The strain normal to the plane of BAs (wurtzite) as a function of biaxial strain in the (0001) plane, with a search for a target value

For BAs (wurtzite), I want the biaxial strain in the (0001) plane that puts the strain normal to the plane at 0.34 %, within 0.03 %. The runs use PBE in CP2K. My calculations cover -2.4, -1.2, +1.2 and +2.4 % and nothing else.

The run at -1.2 % comes first and gives 0.15 %. So far the result is too low, and a crystal that is stretched in a plane usually gets thinner across it. I therefore tried -2.4 % next and got 0.32 %. With this, the search is done. The result is within the tolerance, and it took two runs.